This section determines the biaxial strain in the (0001) plane at which the strain normal to the plane of GaInO3 (R3c) reaches -1.04 %, within 0.30 %. The question is answered by calculations with AM05 in SIESTA 5.4.2. Only the settings -3, -1.5, +1.5 and +3 % are accessible to calculation.

At -3 %, the first run produces a value of 2.75 %.

The result so far is too high. The relation that a crystal that is stretched in a plane usually gets thinner across it determines the side on which the search continues, and the calculation at -1.5 % yields 1.28 %.

Drawing a straight line through the two most recent runs gives an estimate of about +0.9 %. Of the available settings, +1.5 % lies nearest, and the run there gives -1.22 %.

The value falls within the accepted tolerance, which brings the search to an end after three runs.